### Screening of crystals of three elements for mean nearest-neighbour distance

The search seeks, among 11 crystals of three elements, one with a mean nearest-neighbour distance of 2.557 Å to within 0.030 Å, calculating each candidate in turn with PBEsol in the unnamed code.

For each candidate the mean atomic mass is known beforehand:

```
candidate,structure,mean atomic mass (u)
LaPtSb,half-Heusler,151.9
Ti3AlN2,P6_3/mmc,33.1
Ta7NbN8,P-6m2,92.0
HfTaSi2,Pmmm,103.9
RbAsF6,R-3,34.3
GaIn4P5,R3m,68.4
Pd4Te7Se,R3,116.5
Y2Sc3N5,Immm,38.3
GaAlSb2,P3m1,85.1
Al4GaAs5,Cm,55.2
HfGe2N4,R3m,54.3
```

Candidates are selected according to a trend among crystals of three elements: earlier results show that a higher mean atomic mass mostly goes with a larger mean nearest-neighbour distance.

Calculation begins with Y2Sc3N5, whose mean nearest-neighbour distance is 2.272 Å. Since the value is too low, GaIn4P5 follows, with its higher mean atomic mass of 68.4 u. The result is 2.485 Å. The last two results, joined by a straight line, point to a mean atomic mass near 78.6 u. Among those left, GaAlSb2 at 85.1 u is closest, and it gives 2.653 Å. The results so far and the search rule place the sought crystal at a mean atomic mass between 68.4 u and 85.1 u, but none of the remaining candidates falls in this range. The closest result, 2.485 Å, was obtained for GaIn4P5.